Which of these 11 crystals that contain tin has a mean nearest-neighbour distance of 2.9283 Å, within 0.0300 Å? We find out by calculating one candidate after another with PBE in GPAW 26.7.0. The table lists the known mean atomic mass of each candidate.

| candidate | structure | mean atomic mass (u) |
|---|---|---|
| Si2Sn | I4/mmm | 58 |
| Si5Ge6Sn | P3m1 | 58 |
| Si2SnC | R3m | 47 |
| CoAg2Sn | Heusler | 98 |
| SiGe4Sn3 | P3m1 | 84 |
| Rb2SnF6 | P-3m1 | 45 |
| ZrSnTe4 | P-4m2 | 120 |
| GaGeSnSb3Te8 | Pm | 118 |
| CaSnS3 | P4mm | 51 |
| SrTi2SnO6 | Fm-3m | 40 |
| Si5Ge3SnC3 | P3m1 | 43 |

The choice is guided by earlier results for crystals that contain tin, in which a higher mean atomic mass mostly meant a larger mean nearest-neighbour distance.

1. We start with CaSnS3, which gives 2.5435 Å.
2. Too low, so we go to a higher mean atomic mass: SiGe4Sn3 (84 u), which gives 2.5837 Å.
3. The value falls short. A higher mean atomic mass should help, so GaGeSnSb3Te8, at 118 u. It gives 2.9326 Å.

This is the crystal that was sought, with a value matching 2.9283 Å.